Goal: a transverse speed of sound of 2.0 km/s, within 0.1 km/s, among 10 crystals of space group R3. The transverse speed of sound comes from PET-OMat-S calculations in UPET, one candidate at a time.

The following table gives the known mean atomic mass for every candidate.

```
candidate    mean atomic mass (u)
Zr3Si3N8                       34
TaWMoP3                        92
Ti3Si3N8                       24
Hf3Si3N8                       52
Fe2RuBiO6                      52
Fe3PdPt3                      123
Al2RuBiO6                      46
ScAl3Ga4S12                    39
Co3PdSi4                       49
Sc2AlBiO6                      42
```

For crystals of space group R3, those whose mean atomic mass is higher have mostly had a transverse speed of sound that is lower, according to earlier results. That guides which candidate comes next.

Starting with Hf3Si3N8, the transverse speed of sound is 3.3 km/s.

The result is above the target. I turn to a crystal with a higher mean atomic mass, Fe3PdPt3 (123 u), which gives 2.0 km/s.

So this is the crystal that fits the target of 2.0 km/s. The search ends after two runs.